Target: volume per atom of LiCl (rock salt) equal to 17.311 Å³ within 0.040 Å³, varying biaxial strain in the (001) plane. Method CHGNet 0.3.0, code the chgnet package. The setting can only take the values -1, 0, +1 and +2 %.

The initial calculation at 0 % gives 17.030 Å³. The value so far is too low. Since stretching a crystal usually gives it more volume, the next setting to try is +1 %, which gives 17.180 Å³. From a linear estimate the target lies at about +1.9 %, so next is +2 %, the closest available. It gives 17.394 Å³. The search ends without a setting inside the tolerance. 17.311 Å³ lies between the results of the neighbouring settings +1 % and +2 %. Of the two, +2 % is closer, with 17.394 Å³. Drawing a straight line between both results gives about +1.6 % at the target.